Goal: find the share of Ti replaced by Nb that brings the shear modulus of TiB2 (P6/mmm) to 243.8 GPa within 2.0 GPa, using PBEsol calculations in VASP 6.6.1. Runs are available only at 0, 33.3, 66.7 and 100 %.

At 100 % the result is 225.3 GPa. I began at one end of the available settings. The value was too low, so the only settings left to try were on one side, and I continued with 33.3 %. It gave 254.0 GPa. The straight line through the last two results meets the target at about 57 %. At 66.7 %, the closest setting, the result is 243.2 GPa. This is close enough to the target of 243.8 GPa, and the search ends after three runs.